Finding the share of O replaced by S that gives Zr2HfTiO8 (C222) a target mean nearest-neighbour distance

Question: at which share of O replaced by S does the mean nearest-neighbour distance of Zr2HfTiO8 (C222) reach 2.1949 Å, within 0.0200 Å? We answer it with calculations using PBEsol in Quantum ESPRESSO 7.5. The available settings are 0, 25, 50, 75 and 100 %. There are no runs at any other setting.

First run, at 0 %: 2.0049 Å. Too low at an extreme setting means the search can only move one way. The next run uses 50 % and returns 2.0887 Å.

The last step helped but fell short, so 75 % next. It gives 2.1996 Å. That is close enough to 2.1949 Å, within the tolerance, so the search ends after three runs. Exactly 2.1949 Å lies at about 73.9 %, interpolated between runs.

The table below repeats each run from the text above, in chronological order.

| share replaced (%) | mean nearest-neighbour distance (Å) |
|---|---|
| 0 | 2.0049 |
| 50 | 2.0887 |
| 75 | 2.1996 |